# Finding the share of S replaced by Te that gives TaS2 (single layer) the wanted lattice parameter a

So here's the problem: for TaS2 (single layer), what share of S replaced by Te gives a lattice parameter a of 3.3297 Å, to within 0.0100 Å? We'll work it out with PBEsol calculations in Quantum ESPRESSO. Runs exist for 0, 33.3, 66.7, 83.3 and 100 %. Those are the only settings we can pick from.

We start at 100 % and get 3.6165 Å. So the opening run was at the edge of the range, and it gave too high a value. There is no room to go further out, which means every remaining candidate is on one side. We take 83.3 % next and get 3.5623 Å. Using a straight line through the two latest runs, we'd expect the target at about 12 %. We run the nearest setting, 0 %, and get 3.3287 Å. This is close enough to the target of 3.3297 Å, and we can stop.